In this exercise, we search 13 crystals that contain germanium for one with an effective hole mass of 1.2 mₑ, to within 0.1 mₑ. Each candidate is calculated separately with LDA in CP2K. The crystal structures had been relaxed with rev-vdW-DF2 before these calculations.

The table below lists the minimum direct gap for each candidate, taken from earlier calculations.

| candidate | minimum direct gap (eV) |
|---|---|
| ScGe2SbS5 (P3m1) | 0.783 |
| ZnGeSn2O4 (P4mm) | 1.653 |
| MgGeO2 (P4/nmm) | 2.110 |
| Ge8TeSe4S3 (Pm) | 0.657 |
| Ge7SnSe8 (Cm) | 0.758 |
| GeSb2Te2S2 (R3m) | 0.647 |
| Ge4Se3S (Pmc2_1) | 0.894 |
| GeSnO2 (Aem2) | 2.022 |
| GeSn3O4 (Cm) | 1.590 |
| ZnGeO2 (C2/m) | 1.343 |
| Ge8Te4Se3S (Pm) | 0.382 |
| ScGe2SbTe5 (P3m1) | 0.380 |
| MgGeSn4O6 (P4mm) | 1.075 |

Earlier results tell us something useful here: among crystals that contain germanium, the effective hole mass is mostly larger when the minimum direct gap is larger. The choice of candidates follows this trend.

Our first run is for Ge8Te4Se3S, which gives 0.3 mₑ. Since we are below the target, we move to a larger minimum direct gap and try GeSn3O4, with a minimum direct gap of 1.590 eV. This gives 1.0 mₑ. The last two results, joined by a straight line, point to a minimum direct gap of about 1.935 eV. Among those left, GeSnO2 is closest at 2.022 eV. It gives 1.0 mₑ. The value is too low, so we choose MgGeO2, which has a larger minimum direct gap of 2.110 eV. The calculation gives 1.2 mₑ. This is within the tolerance, so this crystal is the one we were looking for.